# Worked solution: matching the band gap of AlGa7P8 (P3m1) by choice of biaxial strain in the (0001) plane

The task is to find the biaxial strain in the (0001) plane that brings the band gap of AlGa7P8 (P3m1) to 1.47 eV within 0.02 eV. I use PBE in GPAW for each run. The geometries come from a prior relaxation with PBEsol. The settings available to me are -3, -2, -1 and 0 %, and nothing in between.

My first calculation is at -1 %, and the result is 1.42 eV.

Too low. I need a second run to see which way to move, and at 0 % I obtain 1.50 eV. Between the neighbouring settings -1 % and 0 % the result passes the target of 1.47 eV, but neither comes close enough. The nearest is 0 % at 1.50 eV. Interpolating linearly, I estimate the target would be reached at about -0.4 %.